Task: find the pressure at which the lattice parameter a of Na2Ti3Cl8 (R-3m) reaches 6.9763 Å, within 0.0100 Å. Calculations with PET-OMat-S in UPET 0.3.1 answer this. The available settings are 0, 1, 2 and 4 GPa, and nothing in between can be run.

Starting at 0 GPa yields 7.2367 Å.

Current value: too high. It is known that pressure usually shortens the lattice parameters. Accordingly, 2 GPa comes next and gives 7.0966 Å.

Drawing a straight line through the last two results puts the target at about 3.7 GPa. The run at 4 GPa, the nearest setting, gives 6.9723 Å.

Close enough to 6.9763 Å. The search stops after three runs.